Looking for a target elastic constant C13 among crystals that contain oxygen

Goal: among 10 crystals that contain oxygen, find one whose elastic constant C13 is 22.91 GPa, allowing 4.00 GPa either way. We run PET-OMAD-S in UPET for one candidate at a time.

Earlier calculations give the volume per atom for each candidate:

| candidate | structure | volume per atom (Å³) |
|---|---|---|
| GeO2 | I-42d | 16.1 |
| LaCuO2 | R-3m | 18.0 |
| Nb2PbO6 | P-31m | 14.3 |
| IrO2 | rutile | 10.5 |
| MgHgO2 | R-3m | 13.3 |
| ScAlO3 | R3c | 9.8 |
| GaPO4 | I-4 | 15.1 |
| KBrO3 | R3m | 16.8 |
| ScBO3 | R-3c | 9.9 |
| Cs3TaO8 | I-42m | 18.4 |

In earlier results for crystals that contain oxygen, the crystals with a lower elastic constant C13 were mostly the ones with a larger volume per atom, so we use the volume per atom to guide the search.

First up is ScAlO3, with an elastic constant C13 of 100.51 GPa. That is too high. The next candidate, Nb2PbO6, has a larger volume per atom (14.3 Å³) and gives 54.22 GPa. Drawing a straight line through the last two points, the target should be near a volume per atom of 17.3 Å³. We take KBrO3 (16.8 Å³), the nearest one left, and get 9.51 GPa. A straight line through the last two results puts the target at a volume per atom of about 16.1 Å³. Of the candidates left, GeO2 comes nearest (16.1 Å³), and it gives 21.57 GPa. This crystal meets the target of 22.91 GPa within the tolerance, and the search ends.